To find the thickness of a film with (001) faces that brings the mean nearest-neighbour distance of NiAu (C2/m) to 2.5259 Å (within 0.0010 Å), a series of PBEsol calculations was run in Quantum ESPRESSO. Only the following settings can be checked: 4.3, 8.6, 12.9 and 17.1 Å.

The first run, at 4.3 Å, gives 2.5046 Å. The first run used the setting at one end of the range, and its value came out too low. Only settings on one side remain, so 12.9 Å is next. It gives 2.5230 Å. Not far enough yet. At 17.1 Å, one step further, the result is 2.5261 Å. Since this is within tolerance, the search ends after three runs.